We calculate the density of states near the Fermi level of 11 crystals that contain scandium one after another, with PBEsol in CP2K, until one lands within 0.02 states/eV per atom of 0.68 states/eV per atom. Earlier calculations supply the volumes per atom listed here for all candidates.

| candidate | volume per atom (Å³) |
|---|---|
| ScAu2 (I4/mmm) | 17.74 |
| MgSc2C2 (P-3m1) | 13.16 |
| Sc3InN (Pm-3m) | 17.29 |
| ScNi2 (cubic Laves) | 13.19 |
| ScB2 (P6/mmm) | 9.84 |
| ScHfTi2Si4 (Pm) | 15.91 |
| ScTe (rock salt) | 24.63 |
| ScH2 (fluorite) | 8.76 |
| ScPt2W (Amm2) | 16.22 |
| ScHfW2Mo2 (Imm2) | 17.82 |
| ScCu (CsCl type) | 16.57 |

Among crystals that contain scandium, earlier results show that a larger volume per atom mostly goes with a higher density of states near the Fermi level. This guides the choice.

We start with ScAu2. Its density of states near the Fermi level comes out as 0.34 states/eV per atom.

The value is too low. Next comes ScTe, with a larger volume per atom of 24.63 Å³, and it gives 0.71 states/eV per atom.

Since the value is too high, we choose ScHfW2Mo2, whose volume per atom is smaller at 17.82 Å³. Its result is 0.69 states/eV per atom.

This crystal is the one the search looks for, and the search ends after three runs.